## Screening crystals of space group Imm2 for a target mean nearest-neighbour distance

Which of 12 crystals of space group Imm2 has a mean nearest-neighbour distance of 2.94 Å, within 0.03 Å? I calculate the mean nearest-neighbour distance with GFN1-xTB in tblite 0.8.0, one candidate at a time. The table below lists the mean atomic mass of each candidate, which is already known.

| candidate | mean atomic mass (u) |
|---|---|
| Si3Ge2Sn | 58.0 |
| Si2Sn | 58.3 |
| B3AsN2 | 22.6 |
| Ga2InAsP2 | 65.2 |
| Si3Ge2C | 40.3 |
| In3As2P | 87.5 |
| Ag2IBr | 105.6 |
| Si2GeSn2 | 73.2 |
| B7As2P3N2 | 24.7 |
| WMo3Se8 | 92.0 |
| Ga5As4N | 66.2 |
| Si4Ge2PbC3 | 50.1 |

I choose the next candidate using a trend seen earlier for crystals of space group Imm2: where the mean atomic mass is higher, the mean nearest-neighbour distance is mostly larger as well.

The search begins with Si3Ge2Sn. Its mean nearest-neighbour distance is 2.46 Å.

That is too low, so I take a crystal with a higher mean atomic mass next: WMo3Se8, whose mean atomic mass is 92.0 u. It gives 2.56 Å.

Since this falls short, the next candidate should have a higher mean atomic mass. I choose Ag2IBr, at 105.6 u, and get 2.95 Å.

That matches the target of 2.94 Å within the tolerance, and I stop after three runs.